Using UPET with PET-OMat-S, maximum zone-centre phonon frequency without LO shift is calculated candidate by candidate to find which of 14 crystals that contain silver reaches 252.7 cm⁻¹ within 20.0 cm⁻¹. Known values of mean atomic mass for all candidates are given in the following table.

| candidate | mean atomic mass (u) |
|---|---|
| Ag3PTe4 (I-42m) | 108 |
| HfAg2WO6 (C2) | 67 |
| AgSbS2 (Pmmm) | 73 |
| Ag6MoSiO8 (R3) | 56 |
| NiCu2Ag (P2/m) | 73 |
| Co6Ag (P-3m1) | 66 |
| Cu2AgGe (Heusler) | 77 |
| Al2Cu3Ag (P3m1) | 59 |
| Sc2Ag2Sn (P4/mbm) | 85 |
| CoCuAgSn (Pmm2) | 87 |
| In2AgAsSe2 (I-4m2) | 95 |
| In2NiCu2Ag3 (Amm2) | 92 |
| Al2Ni2Ag (R-3m) | 56 |
| BaAgBi (P6_3/mmc) | 151 |

Among crystals that contain silver, a higher mean atomic mass has mostly gone with a lower maximum zone-centre phonon frequency without LO shift in earlier results. The choice of candidates follows this trend.

First in line is CoCuAgSn, with a maximum zone-centre phonon frequency without LO shift of 227.3 cm⁻¹. Next is Sc2Ag2Sn, whose mean atomic mass of 85 u is lower. Its result is 228.0 cm⁻¹. A lower mean atomic mass is needed, and Cu2AgGe (77 u) is calculated next, returning 165.0 cm⁻¹. The result for Cu2AgGe moved away from the target, against the rule of thumb, so mean atomic mass is not the only factor. The search continues. Since the value is too low, HfAg2WO6 is tried next, having a lower mean atomic mass of 67 u. It yields 758.4 cm⁻¹. A higher mean atomic mass is needed, and AgSbS2 (73 u) is calculated next, returning 253.5 cm⁻¹. With this, the crystal sought is found after five runs.